Searching crystals that contain lanthanum for a target formation energy

For 12 crystals that contain lanthanum, a formation energy of -2.79 eV/atom is sought, within 0.10 eV/atom. One candidate at a time is calculated, using PBE in VASP.

Earlier work provides mean nearest-neighbour distance for each candidate, as listed in the following table.

| candidate | structure | mean nearest-neighbour distance (Å) |
|---|---|---|
| LaTi2BiO6 | P4/mmm | 2.14 |
| Li6LaYAs4 | P2/m | 2.66 |
| Sr2LaRuO6 | R-3 | 2.13 |
| La2MgMoO6 | R-3 | 2.11 |
| LaCdGe | P-6m2 | 2.89 |
| LaAl2B | P6_222 | 2.43 |
| LaAl3Au | I4mm | 2.69 |
| LaY | NiAs type | 3.66 |
| La2TiZnO6 | R-3 | 2.07 |
| La2AlAg5 | R-3m | 2.93 |
| LaInPb | I4_1md | 3.09 |
| LaCeTa2SeS | P4mm | 2.82 |

It has been found for crystals that contain lanthanum that, where the mean nearest-neighbour distance is larger, the formation energy is mostly higher as well. This guides the search. The search begins with Li6LaYAs4. It gives -1.02 eV/atom. This is too high. So a crystal with a smaller mean nearest-neighbour distance is taken next: La2TiZnO6, with 2.07 Å. It gives -2.98 eV/atom. A straight line through the last two results puts the target at a mean nearest-neighbour distance of about 2.13 Å. Of the crystals left, Sr2LaRuO6 comes nearest, with 2.13 Å. It gives -2.40 eV/atom. Too high a value is found. Next comes La2MgMoO6, whose mean nearest-neighbour distance is smaller, at 2.11 Å. The result is -2.85 eV/atom. This crystal meets the requirement. The search is finished after four runs.